The aim is to find the pressure at which the lattice parameter a of TiVSi2 (Cmmm) reaches 3.4481 Å, within 0.0030 Å. This is determined by calculations with PBE in Quantum ESPRESSO 7.5. No settings other than 0, 4, 8 and 12 GPa are accessible in the calculations.

The first run, at 0 GPa, gave 3.4732 Å. As the result is too high and pressure usually shortens the lattice parameters, the search was moved accordingly. With 4 GPa, 3.4491 Å was obtained. With this result inside the tolerance, the search was concluded after two runs.